**The biaxial strain in the (010) plane that gives Ga6SbAs3PN (Cm) a chosen mean nearest-neighbour distance**

At what biaxial strain in the (010) plane does the mean nearest-neighbour distance of Ga6SbAs3PN (Cm) come to 2.315 Å, within a tolerance of 0.001 Å? Calculations with PBE in the unnamed code are used to find out. Calculations for this entry are available only at -1, -0.5, 0, +0.5 and +1 %.

Starting at 0 %, the calculation gives 2.326 Å. Given that stretching a crystal usually moves its atoms apart, a result that is too high calls for a move toward -1 %. The run there gives 2.315 Å. The result lies within the allowed deviation from the target, so the search ends after two runs.